The question was at which biaxial strain in the (001) plane the strain normal to the plane of Cs2SnPbCl6 (P4/mmm) came to 0.33 %, within 0.06 %. This was answered by PBEsol calculations in GPAW. The runs were limited to -2, -1, +1 and +2 %. No other settings were possible.

Run 1 was made at -2 % and gave 0.62 %. Since the value was too high and a crystal that is stretched in a plane usually gets thinner across it, the setting was moved to -1 %. That run gave 0.30 %. This result was close enough to the target of 0.33 %, within the tolerance, and the search was finished.